For Ni3Sn (P6_3/mmc), the pressure was sought at which the volume per atom equals 11.99 Å³, within 0.04 Å³. The answer was obtained from PBEsol calculations in the unnamed plane-wave code. Runs can only be carried out at the following settings: -2, -1, 0, 0.3, 0.7, 1.5, 3, 5, 7.5 and 10 GPa.

The first run, at 0 GPa, gave 12.42 Å³. The run so far gave a value that is too high, and pressure lowers the volume per atom. This points towards 3 GPa, which was run next and gave 12.23 Å³.

The last two runs, joined by a straight line, reach the target at about 6.79 GPa. The run at 7.5 GPa, the nearest available setting, gave 11.98 Å³. This lies within the tolerance, and the search was stopped after three runs.